**ZrMoN2 (R-3m): adjusting pressure to reach a given volume per atom**

This entry determines, by PBEsol calculations in GPAW, the pressure at which ZrMoN2 (R-3m) attains a volume per atom of 10.139 Å³ within 0.030 Å³. Calculations can be done at 0, 5, 10 and 20 GPa and at no other settings.

Beginning with 10 GPa, I get 10.396 Å³. Because pressure lowers the volume per atom, a value that is too high tells me which side to search. I choose 20 GPa and obtain 10.120 Å³. This is within the tolerance, so I stop here.